# Tuning the volume per atom of Zn2Cu3 (R-3m) by biaxial strain in the (0001) plane

The question is which biaxial strain in the (0001) plane brings the volume per atom of Zn2Cu3 (R-3m) to 13.22 Å³, with a tolerance of 0.03 Å³. It is answered with PBE calculations in VASP. Only the following settings can be computed: 0, +1.5, +3 and +4.5 %.

Starting at 0 %, the result is 13.03 Å³. So far the result is too low. It is known that stretching a crystal usually gives it more volume. This points to +3 % as the next setting, and it gives 13.43 Å³.

Fitting a straight line to the last two results puts the target near +1.4 %. The run is made at +1.5 %, the nearest available setting, giving 13.23 Å³. The result lies close enough to the target of 13.22 Å³, so no further run is needed.

All runs are summarised below in order of execution.

| strain (%) | volume per atom (Å³) |
|---|---|
| 0 | 13.03 |
| 3 | 13.43 |
| 1.5 | 13.23 |